## Which strain along [010] under uniaxial stress gives NbVO5 (Pmn2_1) the band gap I wanted

The question is at which strain along [010] under uniaxial stress the band gap of NbVO5 (Pmn2_1) reaches 1.961 eV, within 0.010 eV. I answered it with r2SCAN calculations in GPAW. For this I'm restricted to runs at -3, -2, -1 and 0 %.

I started at 0 % and got 2.031 eV. With the first run placed at one end of the range of settings and its result too high, all remaining candidates lie on a single side. Among them, −1 % comes next, and it gives 1.980 eV. That moves toward the target but falls short, so I pushed on to −2 %. The result is 1.930 eV. So the search ends without a match. The neighbours −2 % and −1 % straddle 1.961 eV, and neither is close enough. I would report −1 %, which gave 1.980 eV, and note that a linear estimate places the target near −1.4 %.